### Tuning the mean nearest-neighbour distance of MnIr (P4/mmm) by biaxial strain in the (001) plane

This memo reports a search for the biaxial strain in the (001) plane at which MnIr (P4/mmm) has a mean nearest-neighbour distance of 2.5773 Å, to within 0.0009 Å. All runs use LDA in VASP. Runs are available only at -2.4, -1.2, 0, +1.2 and +2.4 %.

The first run, at +2.4 %, gives 2.5827 Å.

The value so far is too high. Since stretching a crystal usually moves its atoms apart, the next run moves to +1.2 %, which gives 2.5777 Å. The result meets the target (2.5773 Å) within tolerance. Search complete.